Searching among crystals of space group Fm-3m for a given minimum direct gap

Among 14 crystals of space group Fm-3m, we look for one whose minimum direct gap is 3.022 eV, to within 0.300 eV. Each candidate is calculated in turn with GLLB-SC, using GPAW. The structures used here are not relaxed with the present method but had been relaxed earlier with PBE. What we know in advance is the mean atomic mass of each candidate, shown in the table below.

| candidate | mean atomic mass (u) |
|---|---|
| Cs2SnCl6 | 66.4 |
| K2AlAgCl6 | 42.6 |
| CsTlBr3 | 115.4 |
| Cs2NaYCl6 | 59.0 |
| Cs2RbYCl6 | 65.3 |
| Ba2HfTiO6 | 59.7 |
| Cs2PtBr6 | 104.5 |
| K2PtBr6 | 83.6 |
| Cs2PbCl6 | 76.2 |
| Cs2KInF6 | 53.4 |
| Sr2HfTiO6 | 49.8 |
| Rb2PtBr6 | 93.9 |
| Sr2TaAlO6 | 47.9 |
| Rb2SnBr6 | 85.5 |

The choice is guided by what earlier results show for crystals of space group Fm-3m: a higher mean atomic mass usually comes with a smaller minimum direct gap.

The search starts with Cs2PtBr6. Its minimum direct gap is 2.675 eV.

To bring the value up, we move to a lower mean atomic mass and take Rb2PtBr6, at 93.9 u. The calculation gives 2.398 eV.

Against expectation, Rb2PtBr6 ends up further from the target. The mean atomic mass is a guide, not a law, and the search continues. Since the value is too low, the next candidate is Rb2SnBr6, with a lower mean atomic mass of 85.5 u. Its result is 2.857 eV.

With this, the crystal that matches the target of 3.022 eV has been found.